# Finding the biaxial strain in the (10-10) plane at which K3CO3F (R-3c) reaches a set density

Which biaxial strain in the (10-10) plane brings the density of K3CO3F (R-3c) to 2.429 g/cm³, within 0.005 g/cm³? Calculations with PBE, done in Quantum ESPRESSO, settle this. The choice of setting is limited to -2, -1, 0, +1 and +2 %.

Run 1 is at 0 %. It gives 2.401 g/cm³.

Result so far: too low. From physics, stretching a crystal usually lowers its density. The search therefore continues with -1 %, which gives 2.427 g/cm³.

The target 2.429 g/cm³ is met within the tolerance. The search ends here.